## Crystals that contain iodine: identification of a crystal with a target maximum zone-centre phonon frequency without LO shift

Which of 11 crystals that contain iodine has a maximum zone-centre phonon frequency without LO shift of 242 cm⁻¹ within 8 cm⁻¹? Candidates are calculated one after the other with r2SCAN+D3(BJ) in VASP. Values of mean nearest-neighbour distance for each candidate, from earlier calculations, are listed below.

```
candidate        mean nearest-neighbour distance (Å)
ZrI4 (P-43m)                                   2.686
HgI (I4/mmm)                                   2.697
SbI3 (P6_3)                                    2.802
SnI4 (P-43m)                                   2.685
PI3 (P6_3)                                     2.474
PbI4 (P-43m)                                   2.799
Hg2ICl (I4mm)                                  2.568
AgI (rock salt)                                3.034
KI (rock salt)                                 3.509
AgI (P4/nmm)                                   2.889
SiI4 (P-43m)                                   2.438
```

In earlier results for crystals that contain iodine, mean nearest-neighbour distance and maximum zone-centre phonon frequency without LO shift mostly change in opposite directions. Candidates are chosen accordingly. For SnI4, the first candidate, the calculated maximum zone-centre phonon frequency without LO shift is 204 cm⁻¹. Since the value is below the target, Hg2ICl is chosen next for its smaller mean nearest-neighbour distance of 2.568 Å. It yields 245 cm⁻¹. This is the required crystal. The search is complete after two runs.